Which of 16 single layers has an ionisation energy of 8.3 eV, within 0.1 eV? We calculate the ionisation energy one candidate at a time with PBE in GPAW 26.7.0.

The band gap of each candidate is known from earlier calculations and is listed in the following table.

```
candidate    band gap (eV)
MnSb2Te2Se2            0.4
AsI3                   2.2
ZnCd2Cl6               4.0
Hf4TeSe3S4             0.3
Zr2TeSe3               0.3
CuAuBr2O4              0.7
Al3Se2S                2.0
CdSiCl6                3.7
ZrHf2Se3S3             0.8
CdSnI4                 1.9
LuYCl6                 5.2
V2Sn3O8                2.2
NiI2                   0.4
InCuTe2                0.7
ZrTiPt2S8              0.6
Si3GeC4                2.4
```

Since earlier results for single layers show a larger band gap mostly accompanying a higher ionisation energy, the search among them relied on this tendency.

The first candidate is ZrHf2Se3S3, whose ionisation energy comes out as 5.8 eV. The value falls short of the target, so the next candidate has a larger band gap. This is ZnCd2Cl6, with 4.0 eV, and it gives 7.9 eV. The result is below the target, so LuYCl6, with a larger band gap of 5.2 eV, is calculated next and gives 8.3 eV. This crystal therefore meets the target of 8.3 eV, which completes the search after three runs.